To find a crystal with a mean nearest-neighbour distance of 1.9397 Å, within 0.0400 Å, candidates from a set of 13 crystals of space group I4/mcm are calculated one by one. The calculations use MACE-MPA-0 in MACE. The table below lists the mean atomic mass of each candidate, which was known before the search began.

```
candidate  mean atomic mass (u)
RbInS2                    66.10
SnS2                      60.94
CsInS2                    77.96
TlSe                     141.68
Mo2B                      67.57
ScAlO3                    23.99
LaAlO3                    42.78
CdPbSe2                  119.39
Zr2Cu                     82.00
Ta2Be                    123.64
KInS2                     54.51
AlGaO3                    28.94
Zr2Ni                     80.38
```

For crystals of space group I4/mcm, the mean atomic mass and the mean nearest-neighbour distance have mostly risen together in earlier results. Those with a higher mean atomic mass tend to have a larger mean nearest-neighbour distance, and this guides the choice.

First, Zr2Cu is calculated. Its mean nearest-neighbour distance is 2.7616 Å. That is above the target. The next candidate therefore has a lower mean atomic mass: ScAlO3, at 23.99 u, which gives 1.9204 Å. This crystal meets the target of 1.9397 Å, which ends the search.